Target: mean nearest-neighbour distance equal to 2.83 Å within 0.03 Å, among 12 crystals that contain indium. Method MACE-MPA-0, code MACE, one candidate per run. Known beforehand for each candidate is its mean atomic mass:

```
candidate            mean atomic mass (u)
AlGa2In3N6 (Cm)                     49.58
ZnIn2PbO6 (P-6m2)                   59.82
Cs2InCuBr6 (I4/mmm)                 92.36
In2GeTe2S2 (I-4m2)                  88.80
AgInTe2 (P-4m2)                    119.47
KInO2 (R-3m)                        46.48
InCo4Bi (P-6m2)                     93.26
AlGaIn2As4 (Pmm2)                   78.25
AlInAg2Se4 (I-4)                    84.18
LuGaIn2O6 (R3)                      57.03
Al2GaInS6 (Cm)                      43.09
In3Ni2 (P-3m1)                      92.37
```

Among crystals that contain indium, a higher mean atomic mass has mostly gone with a larger mean nearest-neighbour distance in earlier results, so the search uses that.

1. The first run, for AlGaIn2As4, gives 2.55 Å.
2. That is below target. Next is InCo4Bi, with a higher mean atomic mass of 93.26 u. Result: 2.49 Å.
3. For InCo4Bi the value moved away from the target. The tendency with mean atomic mass does not hold here. Since the value is too low, a higher mean atomic mass is needed. AgInTe2, with 119.47 u, gives 2.82 Å.

This crystal meets the target within the tolerance. Total: three runs.